This part records a search among 9 crystals of three elements for a mean nearest-neighbour distance of 2.64 Å, within 0.03 Å. Each candidate was calculated on its own with PET-OMat-S in UPET 0.3.1.

For all candidates the mean atomic mass was known beforehand, as listed here.

| candidate | structure | mean atomic mass (u) |
|---|---|---|
| Co4NiCu5 | Cm | 61.2 |
| LaAlPb | I4_1md | 124.4 |
| MgCd4O5 | I-4m2 | 55.4 |
| ZnNi3O4 | Pm-3n | 38.2 |
| InCo4Bi | P-6m2 | 93.3 |
| TiCo2Sn | Heusler | 71.1 |
| Sc2AlSb3 | P-6m2 | 80.4 |
| GaIn4Sb5 | R3m | 113.8 |
| Cu3Pd3Sn2 | R3m | 93.4 |

Earlier results show that, among crystals of three elements, a higher mean atomic mass mostly goes with a larger mean nearest-neighbour distance. This guided which candidate I tried next. The first candidate was InCo4Bi. Its mean nearest-neighbour distance came out as 2.50 Å. Since the result was too low, the next candidate needed a higher mean atomic mass. I chose GaIn4Sb5, with 113.8 u, and got 2.82 Å. Following a straight line through the last two results leads to a mean atomic mass of about 102.3 u. I ran Cu3Pd3Sn2, the nearest remaining candidate at 93.4 u, and obtained 2.65 Å. Since this result is within the tolerance, I stopped here. This is the crystal the search was for.